**Finding the strain along [001] under uniaxial stress that gives ScInN2 (P4/mmm) a wanted volume per atom**

The question here is which strain along [001] under uniaxial stress gives ScInN2 (P4/mmm) a volume per atom of 12.104 Å³, within 0.008 Å³. We calculate the volume per atom with PET-OMat-S+D3(BJ), using UPET. We can only run the calculations at -1.5, -0.75, 0, +0.75 and +1.5 %.

We begin with a run at 0 %, which gives 12.019 Å³. So far the result is too low. We know that stretching a crystal usually gives it more volume. This points to +1.5 %, which yields 12.105 Å³. The search stops here, with two runs in total, because this value matches 12.104 Å³ closely enough. An interpolation between the runs gives about +1.483 % as the setting for exactly 12.104 Å³.